# Biaxial strain in the (010) plane needed to reach a target band gap in ScTaO4 (Pc)

The task is to find the biaxial strain in the (010) plane at which ScTaO4 (Pc) has a band gap of 2.886 eV, to within 0.006 eV. The calculations use PBEsol in GPAW. For this question, results exist at -2, -1, 0, +1 and +2 % only.

Run one is made at −2 %. It gives 3.113 eV. The search began at one boundary of the settings, where the value proved too high. Moving to the only side left, it tries 0 % and finds 2.953 eV. From the last two runs, a linear estimate places the target at roughly +0.8 %. The next run is at +1 %, the closest available setting, and yields 2.882 eV. The value is within the tolerance, which completes the search after three runs.